I want to know at which biaxial strain in its plane the band gap of HfPtSe2S2 (single layer) reaches 2.05 eV, within 0.02 eV. I answer this with PBE0@PBE calculations in GPAW. I used structures relaxed with r2SCAN as input for these calculations. The available runs cover 0, +0.8, +1.6 and +3.2 % and nothing in between.

At 0 % the result is 1.92 eV. My first run used a setting at one end of the available range, and the value came out too low. That left only the settings on one side. I ran +0.8 % next, and it gave 1.98 eV. By a linear estimate from the last two runs, the target lies near +1.73 %. I run the closest available setting, +1.6 %, and get 2.02 eV. The value moved toward the target but not enough, so I try +3.2 %, further along. It gives 2.10 eV. The search ends without a match. The target, 2.05 eV, falls between the results for the neighbouring settings +1.6 % and +3.2 %, and neither of them is close enough. I list +1.6 % as the nearest, with 2.02 eV. Interpolating linearly between the two, I would expect the target at about +2.20 %.